A search over crystals that contain sulfur for a chosen minimum direct gap

The task is to find, among 15 crystals that contain sulfur, a crystal whose minimum direct gap is 0.5 eV to within 0.1 eV. Each candidate is calculated in turn with revTPSS, using VASP 6.6.1.

The mean atomic mass of every candidate is known in advance and is given in the following table.

```
candidate  structure  mean atomic mass (u)
NaBiS2          R-3m                  74.0
BeBi3PS4       P-43m                  88.4
Mg4Se3S          R3m                  45.8
ZnHgS2           R3m                  82.5
Cd3TeSeS        Imm2                  96.0
GeSnTeS          R3m                  87.8
BaS        rock salt                  84.7
PtS         P4_2/mmc                 113.6
Cd2SeS          P3m1                  84.0
SnS2           Fd-3m                  60.9
Pb4TeSeS2       P2/m                 137.4
YScB2S6          R-3                  34.8
Pb4Se3S       P4/mmm                 137.2
In2CdS4       spinel                  67.2
CsLiSO          P3m1                  47.0
```

Since earlier results for crystals that contain sulfur show that those with a higher mean atomic mass mostly have a smaller minimum direct gap, we let the mean atomic mass guide our choice.

We begin the search with Cd3TeSeS, obtaining a minimum direct gap of 0.7 eV.

The result lies above the target. Following the rule of thumb, we pick a crystal whose mean atomic mass is higher, namely PtS (113.6 u), and obtain 0.5 eV.

With this result the search is over, because this crystal is the one being sought.